For TaCrTe4 (P2/m), the strain along [010] under uniaxial stress is varied until the uniaxial stress comes within 0.100 GPa of 1.266 GPa. All runs use rev-vdW-DF2 in VASP. Runs are available only at -2, -1, +1 and +2 %.

The first run, at −2 %, gives −1.376 GPa. The last result was too low. The choice of the next setting follows from the fact that more stretching needs more tensile stress. That setting is +1 %. It yields 0.597 GPa. By a straight line through the last two results, the target lies at about +2.0 %. +2 % is the nearest setting that can be used. It gives 1.199 GPa. That is within the allowed distance from 1.266 GPa. The search is complete.